### Tuning the strain normal to the plane of PbZrO3 (Amm2) by biaxial strain in the (001) plane

The aim is to find the biaxial strain in the (001) plane at which the strain normal to the plane of PbZrO3 (Amm2) reaches −2.100 %, within 0.200 %. This is determined by a series of PBE calculations in VASP 6.6.1. Calculations are available only at the following settings: -2.4, -1.2, +1.2 and +2.4 %.

A first calculation is made at −2.4 % and returns 2.348 %. So far the value is too high. It is known that a crystal that is stretched in a plane usually gets thinner across it. The search therefore moves to +1.2 %, and the result is −1.086 %. Drawing a straight line through the two most recent points, one expects the target at roughly +2.3 %. The run at +2.4 %, the nearest available setting, gives −2.121 %. The result lies within the tolerance, so the search is concluded.